We looked for the biaxial strain in the (001) plane at which In (I4/mmm) has a c-axis Drude plasma energy of 10.31 eV, to within 0.01 eV, using PBEsol in the unnamed code. Runs were only possible at 0, +0.5, +1 and +1.5 %.

The search began at 0 %. The result was 10.38 eV.

After the first run at the end of the range gave too high a value, the only settings left were on one side of it. We ran +0.5 % next. The result was 10.37 eV.

The last step went the right way but not far enough, so the next run was at +1 %, further on. It gave 10.31 eV.

This was within the tolerance, so the search ended after three runs.